I look for the strain along [11-20] under uniaxial stress that gives W3MoSe2S6 (P3m1) a minimum direct gap of 1.203 eV, within 0.010 eV. Method: PBE+D3(BJ), run in VASP. I have no settings other than -1.5, 0, +1.5 and +3 % to work with.

First run, at +3 %: 0.982 eV. Since the first run sat at an extreme setting and gave too low a value, only one direction is left to search. The next run used +1.5 %. It gave 1.058 eV. From a straight line through the last two runs: about -1.4 %. Next run at -1.5 %, the closest I can use. Result: 1.208 eV. That meets the target of 1.203 eV, and I end the search.